Let us find, among 9 crystals of three elements, one whose density is 7.4 g/cm³ within 0.2 g/cm³. We calculate the candidates one by one with r2SCAN in VASP 6.6.1.

For every candidate the mean atomic mass is already known. Here it is:

\begin{tabular}{lrr}
\hline
candidate & structure & mean atomic mass (u) \\
\hline
Sn4Se3S & P4/mmm & 92.98 \\
Ga3SbP2 & P3m1 & 65.48 \\
LaAuGe & P6\_3mc & 136.17 \\
Ba2ZrO4 & I4/mmm & 61.41 \\
TiSi3O8 & C2/m & 21.68 \\
Zr3GeSn2 & Cm & 97.29 \\
CuRh2Te4 & spinel & 111.40 \\
Na5Cl4F & I4/mmm & 27.57 \\
Al4B2O & Cm & 20.79 \\
\hline
\end{tabular}

To choose the next candidate, we use a trend from earlier results for crystals of three elements: where the mean atomic mass is higher, the density is mostly higher too. We start with LaAuGe, which gives 9.5 g/cm³. That's above the target. Next is Zr3GeSn2, whose mean atomic mass is lower at 97.29 u, and it gives 7.4 g/cm³. So this crystal is the one we were looking for.